# Selecting from crystals that contain bismuth by effective electron mass

Which of 10 crystals that contain bismuth reaches an effective electron mass of 0.174 mₑ, within 0.010 mₑ? Each candidate is calculated in turn with PBE in VASP 6.6.1. Before these calculations, the structures were relaxed with PBEsol. The table below lists the minimum direct gap of every candidate, taken from earlier calculations.

```
candidate           minimum direct gap (eV)
Rb2CuBiCl6 (P-3m1)                      2.0
LaAl2BiO6 (Imm2)                        3.4
GaInBi2O6 (P-6m2)                       2.0
Ba2TaBiO6 (R-3)                         2.5
BaCaMg4Bi4 (P2/m)                       0.4
Sr3Bi2O8 (R-3m)                         1.2
NbBiO4 (Cmmm)                           1.3
Ca4BiSbO (I4mm)                         1.1
Bi4PClO4 (C2/m)                         0.3
ScAlBi2O6 (P4/mmm)                      1.0
```

Since earlier results for crystals that contain bismuth mostly pair a larger minimum direct gap with a larger effective electron mass, the search is steered accordingly.

1. For NbBiO4, the first candidate, the effective electron mass comes out as 0.517 mₑ.
2. Since the result lies above the target, the next candidate should have a smaller minimum direct gap. The choice is Bi4PClO4 (0.3 eV), giving 0.169 mₑ.

This crystal is therefore the one sought, found after two runs.